Calculations with r2SCAN+D3(BJ), run in the unnamed code, are used here to find the pressure that brings the density of SnF4 (C2/c) to 6.065 g/cm³ within 0.020 g/cm³. Runs are possible at 0, 1, 2, 3 and 4 GPa, and at no other settings.

To begin with, a calculation at 0 GPa yields 5.633 g/cm³. The result so far is too low, and physics points the way: pressure raises the density. Moving accordingly to 1 GPa gives 5.773 g/cm³. Drawing a straight line through the last two results points to roughly 3.1 GPa. The closest setting on offer, 3 GPa, yields 5.973 g/cm³. The last two points, joined by a straight line, suggest about 3.9 GPa. Taking the nearest setting, 4 GPa, the result is 6.053 g/cm³. This lands close enough to the target of 6.065 g/cm³, and the search stops there.